We want to find the biaxial strain in the (0001) plane at which Sn3Se5S (R3) has a band gap of 0.462 eV, within 0.010 eV. The runs are done with PBE+D3, using GPAW 26.7.0. The structures used here were not relaxed with the same method. They had been relaxed earlier with PBE+D3(BJ). The calculations are limited to a fixed set of settings, namely -1.5, -0.75, 0, +0.75 and +1.5 %, and no values in between are available.

The first calculation is done at -1.5 %. It gives 0.581 eV. With the first run at one end of the range and its value too high, there is only one direction left to search. -0.75 % comes next and yields 0.527 eV. A linear estimate from the last two runs puts the target at roughly +0.15 %. The nearest setting is 0 %, which gives 0.462 eV. With this the target of 0.462 eV is reached within the tolerance, and the search ends after three runs.

For reference, all of these runs are collected here in the order they were carried out.

| strain (%) | band gap (eV) |
|---|---|
| -1.5 | 0.581 |
| -0.75 | 0.527 |
| 0 | 0.462 |